At what pressure does the lattice parameter a of Na3YBr6 (Fm-3m) reach 10.8033 Å, to within 0.0300 Å? We answer this with PET-MAD-S 1.6 calculations in UPET. Calculations are available only at 0, 2, 4 and 6 GPa, so the answer has to be one of these settings.

Starting at 4 GPa, we find 10.6110 Å. With the value too low, the relevant fact is that pressure usually shortens the lattice parameters. Accordingly the next run uses 2 GPa, giving 10.8214 Å. We have thus reached 10.8033 Å within the tolerance, and the search finishes here. For the record, interpolating between the runs gives about 2.17 GPa as the setting for exactly 10.8033 Å.